### Picking one of the crystals that contain tantalum by its transverse speed of sound

In this example we search among 8 crystals that contain tantalum. The goal is a transverse speed of sound of 3.3 km/s, within 0.1 km/s. We run PET-OMat-S calculations in UPET, one candidate after another.

The next table shows one known value per candidate. It is the mean nearest-neighbour distance, taken from earlier calculations.

| candidate | structure | mean nearest-neighbour distance (Å) |
|---|---|---|
| Ta2NbWO8 | C2/m | 2.04 |
| Ta2W2Mo3 | C2/m | 2.75 |
| TiTaMo2Si4 | Pmm2 | 2.57 |
| Ta2Nb | P-3m1 | 2.84 |
| Ta2W4C5N | Cm | 2.21 |
| TiTaW2 | P4mm | 2.76 |
| TaW5Mo2 | I4/mmm | 2.77 |
| Ta2GeTe | Imm2 | 2.69 |

Earlier work on crystals that contain tantalum gives us a hint. If the mean nearest-neighbour distance is larger, the transverse speed of sound is mostly lower. We follow this hint when choosing. Our first choice is Ta2GeTe. For it we obtain 2.4 km/s. This result is too low. So we pick a crystal with a smaller mean nearest-neighbour distance. We choose Ta2W4C5N, whose mean nearest-neighbour distance is 2.21 Å. It gives 3.9 km/s. The value lies above the target. The next candidate should have a larger mean nearest-neighbour distance. TiTaMo2Si4 has 2.57 Å, and it gives 3.0 km/s. This search ends without finding the wanted crystal. The results so far narrow the mean nearest-neighbour distance down to a range. The search rule narrows it in the same way. That range runs from 2.21 Å to 2.57 Å. No untried candidate has a mean nearest-neighbour distance inside it. The closest we came was TiTaMo2Si4, at 3.0 km/s.